**Which of the crystals that contain silver reaches the wanted maximum zone-centre phonon frequency without LO shift**

The question here is which of 10 crystals that contain silver has a maximum zone-centre phonon frequency without LO shift of 151.3 cm⁻¹, within 10.0 cm⁻¹. The maximum zone-centre phonon frequency without LO shift is calculated for one candidate at a time with PET-OMat-S in UPET 0.3.1. For all candidates the mean atomic mass is known in advance, as the following table shows.

```
candidate            mean atomic mass (u)
Ag5Sn (R32)                           110
Ag2As2PBr (Pmn2_1)                     79
AgAuBr2 (R-3m)                        116
LaAg (CsCl type)                      123
NiAg (R-3m)                            83
Ag2Au3Pd2Si3 (P2/m)                   110
AlNiAg2 (F-43m)                        75
GdCoAgB2 (I-4m2)                       69
LiLaAg (P-6m2)                         85
Ag3PS3 (R3c)                           64
```

The choice is guided by earlier results for crystals that contain silver, where the maximum zone-centre phonon frequency without LO shift is mostly lower when the mean atomic mass is higher.

The first candidate is Ag2As2PBr, whose maximum zone-centre phonon frequency without LO shift comes out as 301.7 cm⁻¹. Since the result lies above the target, a crystal with a higher mean atomic mass is taken next: Ag5Sn, at 110 u, which gives 152.4 cm⁻¹. This crystal satisfies the target within the tolerance, which ends the search after two runs.